Crystals that contain titanium: selection by formation energy

Calculations with r2SCAN in VASP are made for one candidate at a time to find which of 12 crystals that contain titanium has a formation energy of −3.6661 eV/atom to within 0.1000 eV/atom. The mean nearest-neighbour distance of each candidate is known from earlier calculations and is listed below.

| candidate | structure | mean nearest-neighbour distance (Å) |
|---|---|---|
| Hf5TiMo2N4 | C2 | 2.1091 |
| TiPd2 | I4/mmm | 2.6708 |
| Ti3Cu | Pm-3n | 2.5628 |
| BaSrTiSnO6 | F-43m | 2.1545 |
| BaSrTi2O6 | I4mm | 2.0937 |
| HfTiSe4 | P-4m2 | 2.6029 |
| ZrTi2NbSi6Ge2 | C2 | 2.5769 |
| LiZrTiBiO6 | Cm | 1.9449 |
| TiAlMoC | P-3m1 | 2.2736 |
| ZrTi3Se8 | P-4m2 | 2.5286 |
| LuScTi2O7 | C2/m | 1.8876 |
| MgTi2Ga | I-4m2 | 2.7666 |

Among crystals that contain titanium, a larger mean nearest-neighbour distance has mostly gone with a higher formation energy in earlier results, and the search uses this to choose the next candidate. Starting with ZrTi3Se8, the calculated formation energy is −1.1686 eV/atom. Above target. The next candidate, LiZrTiBiO6, has a smaller mean nearest-neighbour distance of 1.9449 Å and returns −2.6782 eV/atom. Too high. Moving to a smaller mean nearest-neighbour distance, LuScTi2O7 (1.8876 Å) is calculated and yields −3.6144 eV/atom. The value agrees with −3.6661 eV/atom within tolerance, which identifies this crystal as the one being searched for.